**Searching films with (110) faces that contain sulfur for a wanted electron affinity**

Among 12 films with (110) faces that contain sulfur, the one with an electron affinity of 4.038 eV is to be found, to within 0.090 eV. The candidates are calculated one at a time in VASP with r2SCAN. The structures were not relaxed in these calculations. They had already been relaxed with PBEsol. From earlier calculations, the band gap is already available for every candidate. These values are shown below.

| candidate | crystal structure | film | band gap (eV) |
|---|---|---|---|
| HfSnS4(110) | Imma | 10.2 Å | 1.41 |
| Ti3Sn3Te2S10(110) | – | 8 Å, Te at the surface | 0.26 |
| ZnS(110) | zinc blende | 9.5 Å | 3.00 |
| NiS2(110) | Pa-3 | 3.9 Å | 0.19 |
| TiSnS4(110) | Imma | 10.0 Å | 1.14 |
| AgGaS2(110) | I-42d | 8.0 Å | 2.15 |
| LiGaS2(110) | Pna2_1 | 10.1 Å | 2.26 |
| SnSeS(110) | I4_1md | 7.9 Å | 1.00 |
| Si3SO5(110) | – | 11 Å, S at the surface | 3.53 |
| GeS2(110) | I-42d | 13.8 Å | 2.33 |
| Ti3Sn3Se2S10(110) | – | 8 Å, Se at the surface | 0.80 |
| KHS(110) | P2_1/m | 9.5 Å | 3.87 |

The choice of candidates can be guided by earlier results for films with (110) faces that contain sulfur. In those, the electron affinity was mostly smaller when the band gap was larger.

1. First, LiGaS2(110) is calculated, and a value of 3.197 eV is found.
2. The result lies below the target. For this reason HfSnS4(110) is taken next, as its band gap is smaller (1.41 eV). A value of 5.050 eV is obtained.
3. If a straight line is drawn through the last two results, the target is expected at a band gap of about 1.87 eV. The closest candidate left is AgGaS2(110) (2.15 eV), for which 4.010 eV is obtained.

This result lies within the tolerance, and the search among the crystals is stopped here after three runs.